Which of the films with (001) faces comes closest to the wanted electron affinity

We want to find, among 16 films with (001) faces, one whose electron affinity is 4.47 eV to within 0.10 eV. Each candidate is calculated in turn with PW91 in SIESTA. The geometries were taken from an earlier relaxation with PBEsol. From previous calculations we already know the band gap of each candidate. These values are listed here.

```
candidate       crystal structure                    film  band gap (eV)
ScN(001)                rock salt                   4.5 Å          0.457
Pb2P2S7(001)                   C2                  14.6 Å          1.782
HfO2(001)                  P2_1/c                   5.2 Å          4.290
OsSe2(001)                   Pa-3                   8.9 Å          0.264
YNbO4(001)                   P2/c                   5.3 Å          4.083
TiO2(001)                    C2/m                  12.5 Å          2.544
ScAlSi2O7(001)                  –  9 Å, Sc at the surface          2.719
HfSO(001)                   P2_13                  11.3 Å          2.098
AlGaSi2O7(001)                  –  9 Å, Ga at the surface          4.160
LiAlO2(001)              P4_12_12                   6.3 Å          3.930
MgGeO3(001)                  C2/c                   5.1 Å          2.832
NaClO4(001)                  Cmcm                  10.7 Å          5.702
K3SbS4(001)                 I-43m                   7.7 Å          2.304
AlInSi2O7(001)                  –  9 Å, In at the surface          2.194
MnO2(001)                    Pnma                   9.3 Å          0.449
Al2Si2O7(001)                   –  9 Å, Al at the surface          4.853
```

For films with (001) faces, earlier results suggest that the band gap and the electron affinity mostly move in opposite directions, so those with a larger band gap tend to have a smaller electron affinity. This guides the choice.

Starting with AlInSi2O7(001), the electron affinity is 2.79 eV.

Because the result is too low, we choose OsSe2(001) next, whose band gap of 0.264 eV is smaller. Its value is 4.52 eV.

This is the crystal we were looking for, so the search ends here, after two runs.